Dependence of the mean nearest-neighbour distance of AlGaInN3 (P3m1) on biaxial strain in the (0001) plane

Calculations with PBEsol in VASP 6.6.1 serve to find the biaxial strain in the (0001) plane that brings the mean nearest-neighbour distance of AlGaInN3 (P3m1) to 1.9694 Å, to within 0.0005 Å. Calculations are available only at 0, +0.75, +1.5 and +2.25 %, so the answer must be chosen from these settings.

In the first run, at 0 %, the value obtained is 1.9596 Å.
Because stretching a crystal usually moves its atoms apart, a value that is too low calls for a move to +0.75 %. That setting gives 1.9629 Å.
The last two points, joined by a straight line, meet the target at roughly +2.23 %. The closest available setting is +2.25 %, with a result of 1.9691 Å.
The result is within the tolerance, which ends the search after three runs.